Target volume per atom of ZnIn2SnO6 (P-6m2): search over pressure

Runs with r2SCAN+D3(BJ)-ATM in the unnamed plane-wave code determine at which pressure the volume per atom of ZnIn2SnO6 (P-6m2) comes to 12.387 Å³, within 0.020 Å³. Calculations can be run at 0, 1.5, 3 and 4.5 GPa only.

First run at 4.5 GPa: 12.279 Å³.

The current value is too low. It is known that pressure lowers the volume per atom. The next setting is therefore 1.5 GPa, giving 12.487 Å³.

By a straight line through the last two runs, the target lies near 2.9 GPa. At 3 GPa, the nearest available setting, the result is 12.381 Å³.

That is close enough to the target, so the search stops here.